### Adjusting the biaxial strain in the (0001) plane to obtain a given minimum direct gap in Ge2Bi2Te5 (P-3m1)

At which biaxial strain in the (0001) plane does the minimum direct gap of Ge2Bi2Te5 (P-3m1) come to 0.67 eV, within 0.01 eV? I answered this with calculations using PBEsol in GPAW. Before these calculations, I relaxed all structures with r2SCAN+rVV10. Only -2.4, -1.6, -0.8 and 0 % can be used as settings.

A first run at 0 % results in 0.62 eV.

The value from the first run, taken at an end of the range, was too low. The settings left to try all lie on the same side of it. Of these, -1.6 % is next, with a result of 0.71 eV.

A linear estimate from the last two points gives about -0.89 %, so I chose the nearest available setting, -0.8 %. This yields 0.67 eV.

The value is within the tolerance, so the search was complete after three runs.